Find the biaxial strain in the (10-10) plane that brings the band gap of LiNbO3 (R3c) to 5.35 eV within 0.01 eV. Calculations use HSE06@PBE in GPAW 26.7.0. Before these calculations, the structures were relaxed with PBEsol. Calculations can only be run at the following settings: 0, +0.8, +1.6 and +2.4 %.

A first calculation at +2.4 % yields 5.30 eV. Since the first run was already at an end of the range and came out too low, all remaining settings lie on one side. +1.6 % is next and gives 5.35 eV. This is within the tolerance of the target, so the search ends here.